### Density of states near the Fermi level of ThFe2 (cubic Laves) as a function of pressure

The pressure is sought at which ThFe2 (cubic Laves) has a density of states near the Fermi level of 1.375 states/eV per atom, with a tolerance of 0.009 states/eV per atom. Calculations with LDA (VWN) in FLEUR decide the question. Before the calculations reported here, each structure was relaxed using r2SCAN. Only the settings 0, 3, 6, 9 and 12 GPa can be computed.

The search begins at 0 GPa, where the value obtained is 1.317 states/eV per atom.
An extreme setting was used first and gave a value below the target. The search is thus confined to the settings on the opposite side, of which 6 GPa is taken next. It yields 1.399 states/eV per atom.
A straight line through the two most recent runs puts the target at roughly 4.2 GPa. The next run uses 3 GPa, the closest possible setting, and yields 1.354 states/eV per atom.
The target 1.375 states/eV per atom is bracketed by the results for the adjacent settings 3 GPa and 6 GPa, and neither result is within the tolerance. Of the two, 3 GPa comes closer, at 1.354 states/eV per atom. Interpolating linearly, the target would be reached near 4.4 GPa.